The task is to find which of 14 crystals of the CsCl type comes to a density of 9.39 g/cm³, allowing 0.30 g/cm³. The candidates are calculated with PBEsol+D3(BJ) in VASP, one at a time. The mean atomic mass of each candidate is already known and is listed in the table below.

\begin{tabular}{lr}
\hline
candidate & mean atomic mass (u) \\
\hline
YTl & 146.64 \\
LaHg & 169.75 \\
SiF & 23.54 \\
BaZn & 101.36 \\
KI & 83.00 \\
PbS & 119.63 \\
PbSe & 143.09 \\
TiNi & 53.28 \\
AlRh & 64.95 \\
AlNi & 42.84 \\
ClO & 25.72 \\
SiO & 22.04 \\
InPd & 110.62 \\
PbTe & 167.40 \\
\hline
\end{tabular}

Previous results for crystals of the CsCl type indicate that the density is mostly higher where the mean atomic mass is higher. This relation guided the search.

Starting with BaZn, the density comes out as 5.55 g/cm³. The result lies below the target, so LaHg is tried next, as its mean atomic mass is higher (169.75 u). It gives 10.53 g/cm³. The last two results give a straight line. The target lies at a mean atomic mass of about 154.09 u. Of the candidates left, YTl is closest (146.64 u). It gives 9.79 g/cm³. A straight line through the two latest results points to a mean atomic mass near 134.15 u. The remaining candidate closest to this is PbSe (143.09 u). The calculation yields 9.77 g/cm³. The value is too high. The next choice is therefore PbS, which has a lower mean atomic mass of 119.63 u, and its result is 9.07 g/cm³. At this point the search has to end. The results so far, read together with the rule we followed, point to a mean atomic mass somewhere between 119.63 u and 143.09 u, but there is no candidate left to try in that interval. Of the five runs, the one for PbS came nearest, giving 9.07 g/cm³.